The aim is to find which of 11 crystals of space group R3m has a band gap of 2.45 eV, to within 0.08 eV. The band gap is calculated for one candidate at a time with PW91 in SIESTA.

The formation energy of each candidate is known from earlier calculations and is listed below.

| candidate | formation energy (eV/atom) |
|---|---|
| Al4Ga3As2P5 | -0.54 |
| BaTiO3 | -3.31 |
| Mg2Zn2CdO5 | -1.86 |
| In7Sb4P3 | -0.13 |
| B7Sb4P3 | 0.16 |
| Al4Ga3Sb5As2 | -0.24 |
| Mg5Zn3S8 | -1.21 |
| Al7Sb4P3 | -0.33 |
| AlInO3 | -2.29 |
| Ba4GeTe4Se | -1.56 |
| Ga7Sb4P3 | -0.20 |

For crystals of space group R3m, previous results indicate that the band gap is mostly smaller where the formation energy is higher, and the search makes use of this.

First to be calculated is Al4Ga3As2P5, with a band gap of 1.03 eV. Since the result is below the target, AlInO3 is chosen next for its lower formation energy of -2.29 eV/atom. Its result is 1.90 eV. The value falls short of the target, so the next candidate should have a lower formation energy. BaTiO3, at -3.31 eV/atom, gives 2.47 eV. The result is within tolerance of the target, which identifies this as the crystal sought.